# Finding a crystal with a chosen maximum zone-centre phonon frequency without LO shift among crystals that contain copper

Which of 11 crystals that contain copper has a maximum zone-centre phonon frequency without LO shift of 284.4 cm⁻¹, within 20.0 cm⁻¹? The maximum zone-centre phonon frequency without LO shift is calculated with vdW-DF-C09 in SIESTA, one candidate at a time.

The table below lists the volume per atom for each candidate, taken from earlier calculations.

| candidate | volume per atom (Å³) |
|---|---|
| Cu2Ir (CdI2 type) | 12.562 |
| Hf2Cu (I4/mmm) | 18.034 |
| CuAg2 (I4/mcm) | 15.421 |
| ScGaCu2O4 (P-3m1) | 11.842 |
| InCuAu2 (P4/mmm) | 16.927 |
| GaInCu2O4 (P-3m1) | 12.472 |
| Ga2Cu2SeS3 (C2) | 19.480 |
| Cu2Rh (CdI2 type) | 12.327 |
| Al2CuAg (P-6m2) | 14.999 |
| InCu2Ag (F-43m) | 15.180 |
| Cu2O (Pn-3m) | 12.753 |

Among crystals that contain copper, a larger volume per atom has in earlier results mostly gone with a lower maximum zone-centre phonon frequency without LO shift. The search makes use of this.

1. Starting with InCuAu2, the result is 177.5 cm⁻¹.
2. The value lies below the target. The next candidate has a smaller volume per atom: CuAg2, at 15.421 Å³, which gives 292.7 cm⁻¹.

This lies within the tolerance of the target, and the crystal is the one looked for. The search ends after two runs.